The biaxial strain in the (001) plane at which GeSn3O8 (C2/m) reaches a target in-plane stress

The question was at which biaxial strain in the (001) plane the in-plane stress of GeSn3O8 (C2/m) comes to −12.379 GPa, within 1.000 GPa. We answered it with rigid-ion Morse calculations in LAMMPS. Runs can be performed at -3, -1.5, +1.5 and +3 %, and at no other setting.

The first run, at +3 %, gave 9.899 GPa. So far the result is too high. It is known that more stretching needs more tensile stress. The search therefore moves to +1.5 %. There the value is 5.209 GPa. A linear estimate from the last two runs places the target near −4.1 %. We used the nearest available setting, −3 %, and obtained −11.766 GPa. This meets the tolerance. In total, the search required three runs.

The runs described in this section are listed below in the order of execution.

```
strain (%)	in-plane stress (GPa)
3	9.899
1.5	5.209
-3	-11.766
```